Searching crystals that contain bromine for a chosen band gap

Among 14 crystals that contain bromine, we look for one whose band gap is 0.95 eV, give or take 0.10 eV, using PBE+D3(BJ) in VASP to calculate one candidate after another. The table shows the formation energy for every candidate, taken from earlier calculations.

\begin{tabular}{lrr}
\hline
candidate & structure & formation energy (eV/atom) \\
\hline
CuAuIBr & P3m1 & -0.14 \\
CdHg3I5Br3 & Pmm2 & -0.66 \\
Sc2H3Br3 & R32 & -1.12 \\
Bi2S2BrCl & Pmn2\_1 & -0.76 \\
GePbBr6 & P312 & -0.81 \\
WMoBr2N2 & P-6m2 & 0.23 \\
BiSeBr & Pnma & -0.66 \\
AuBr & wurtzite & 0.08 \\
ZrHfBr3Cl3 & P-62m & -1.71 \\
NbAlAs2Br2 & P2/m & -0.34 \\
Zr2Br3Cl5 & P1 & -1.81 \\
Au2BrCl & I4\_1md & -0.18 \\
HfTiBr6Cl2 & P2 & -1.59 \\
Mg4Pb2I11Br & Pm & -1.23 \\
\hline
\end{tabular}

Earlier results for crystals that contain bromine show that those with a higher formation energy mostly have a smaller band gap. This guides the choice of the next candidate. The first candidate is Mg4Pb2I11Br, with a band gap of 2.43 eV. The result is too high. Aiming lower, we pick a candidate with a higher formation energy, namely NbAlAs2Br2 with -0.34 eV/atom, and obtain 0.00 eV. The result is too low. Aiming higher, we pick a candidate with a lower formation energy, namely GePbBr6 with -0.81 eV/atom, and obtain 0.92 eV. This crystal meets the target, and the search stops here.